### Finding a crystal with a target density among crystals of three elements

Using VASP with r2SCAN, we calculate the density of 14 crystals of three elements one by one until one comes to 4.07 g/cm³, within 0.30 g/cm³.

The mean atomic masses of the candidates, known in advance, are:

\begin{tabular}{lrr}
\hline
candidate & structure & mean atomic mass (u) \\
\hline
CoNi2Pt12 & I4/m & 168 \\
HgZnTe2 & Cm & 130 \\
AlCuIr & C2/m & 94 \\
HfTiN2 & R-3m & 64 \\
In5BN6 & R3 & 56 \\
ZrHf3S8 & Pmmm & 74 \\
InNiCu & P3m1 & 79 \\
MgZn2S3 & R3m & 42 \\
RbBrO3 & R3m & 43 \\
GaInS3 & P6\_3/mmc & 56 \\
Al3CuPt & P3m1 & 68 \\
Al5Cu4Au & Cm & 59 \\
Co3IrSi4 & R3 & 60 \\
LuCuO2 & R-3m & 68 \\
\hline
\end{tabular}

Among crystals of three elements, a higher mean atomic mass has mostly gone with a higher density in earlier results, and the search uses this as a guide.

1. The first candidate is MgZn2S3, and its density comes out as 3.38 g/cm³.
2. The value is short of the target, so we pick RbBrO3, whose mean atomic mass is higher at 43 u. The calculation gives 3.96 g/cm³.

This crystal falls within the tolerance and is therefore the match. The search took two runs.